Goal: a band gap of 1.62 eV for ZnTe (zinc blende), within 0.02 eV, by tuning the biaxial strain in the (001) plane. Calculations: r2SCAN in GPAW. My runs have to be done at one of 0, +1.2, +2.4 and +3.6 %.

I started at 0 % and got 1.85 eV.

My starting point was already at the end of the range, and the result there was too high. That leaves only one direction to go, so the next run was +1.2 %, which gave 1.73 eV.

The linear estimate from the last two runs is about +2.3 %. I used +2.4 %, the closest setting, and got 1.61 eV.

This is within tolerance, so the search ends after three runs.